The task is to find which of 10 crystals of space group F-43m that contain tellurium reaches a formation energy of −0.447 eV/atom ±0.080 eV/atom. Candidates are run one by one with SevenNet-0 in SevenNet.

Each candidate's volume per atom, from earlier calculations:

```json
[
  {"candidate": "BaCaMgTeO6", "volume per atom (Å³)": 13.2},
  {"candidate": "NaSrLaTeO6", "volume per atom (Å³)": 13.7},
  {"candidate": "SrLaCuTeO6", "volume per atom (Å³)": 13.2},
  {"candidate": "Nb4AlTe8", "volume per atom (Å³)": 27.5},
  {"candidate": "V4GaTe8", "volume per atom (Å³)": 27.5},
  {"candidate": "V4AlTe8", "volume per atom (Å³)": 27.5},
  {"candidate": "BaSrMgTeO6", "volume per atom (Å³)": 13.5},
  {"candidate": "SrLaAgTeO6", "volume per atom (Å³)": 14.5},
  {"candidate": "KSrLaTeO6", "volume per atom (Å³)": 15.5},
  {"candidate": "BaMgCdTeO6", "volume per atom (Å³)": 13.1}
]
```

Earlier results for crystals of space group F-43m that contain tellurium show that a larger volume per atom mostly goes with a higher formation energy, which guides the choice here.

NaSrLaTeO6 goes first and gives a formation energy of −2.206 eV/atom.

As the value fell short of the target, Nb4AlTe8, whose volume per atom is larger at 27.5 Å³, was calculated next and gave −0.469 eV/atom.

This crystal fits, so the search stops.